To find which of 13 crystals of space group Cm reaches a volume per atom of 18.4 Å³ within 1.0 Å³, the candidates are calculated one after another with VASP 6.6.1 at the PBEsol level. The following table records the mean atomic mass, already known for every candidate.

<table>
<tr><th>candidate</th><th>mean atomic mass (u)</th></tr>
<tr><td>Al2In4P3N3</td><td>54</td></tr>
<tr><td>Hf6CoNi3Si6</td><td>92</td></tr>
<tr><td>Hf2Sn2TeS7</td><td>79</td></tr>
<tr><td>CsSrI3</td><td>120</td></tr>
<tr><td>Cs4Sb3Cl3</td><td>100</td></tr>
<tr><td>Hf2Sn2SeS7</td><td>75</td></tr>
<tr><td>Y3Al2GaIn2N8</td><td>46</td></tr>
<tr><td>GeSnC2</td><td>54</td></tr>
<tr><td>WMoSbAsP2</td><td>90</td></tr>
<tr><td>Al2In3P5</td><td>55</td></tr>
<tr><td>AlIn2Sb2N</td><td>86</td></tr>
<tr><td>HfAl2MoO8</td><td>38</td></tr>
<tr><td>YScC3N6</td><td>23</td></tr>
</table>

Since earlier results for crystals of space group Cm show that those with a higher mean atomic mass mostly have a larger volume per atom, the mean atomic mass of each candidate offered a guide to where its volume per atom would lie. Beginning with CsSrI3, one obtains a volume per atom of 51.7 Å³. As the result exceeds the target, the search turns to a crystal with a lower mean atomic mass, namely Y3Al2GaIn2N8 (46 u), and obtains 11.9 Å³. The linear estimate points to a mean atomic mass of about 58 u, and among the crystals still available Al2In3P5, at 55 u, lies closest. It gives 23.3 Å³. Too high a result leads next to Al2In4P3N3, whose mean atomic mass of 54 u is lower, and the calculation gives 18.0 Å³. This crystal is therefore the one that was sought, and the search ended there.